This section finds the number of layers at which MoTe2 (R3m) has a band gap of 0.75 eV, within 0.01 eV. The runs use rVV10 in the unnamed code. The calculations cover only the settings 1, 2, 3 and 4 layers.

A first run is made at 2 layers. The result is 0.90 eV. The value is too high. The direction is not yet known. A second run at 3 layers gives 0.81 eV. The last step went the right way, but not far enough. The next run is at 4 layers, further on. It gives 0.74 eV. The result is close enough to the target. The search took three runs.